# Finding the pressure that gives Si2Ge3Sn2C (R3m) the wanted density

The question here is at which pressure the density of Si2Ge3Sn2C (R3m) reaches 5.029 g/cm³, within 0.010 g/cm³. I answer it with calculations using PBEsol in SIESTA. The calculations can be set up at 0, 1, 2 and 3 GPa, and at no other settings.

At 0 GPa the result is 4.891 g/cm³.

So far the result is too low. It is known that pressure raises the density. That points to 1 GPa as the next setting, and it gives 4.962 g/cm³.

Linearly, the last two runs point to about 1.9 GPa. The run at 2 GPa, as close as the settings allow, gives 5.035 g/cm³.

The result is within the tolerance, so no further runs are needed. The search took three runs in total.

Below is the full list of these runs, in the order in which they were run.

```
pressure (GPa)  density (g/cm³)
0                         4.891
1                         4.962
2                         5.035
```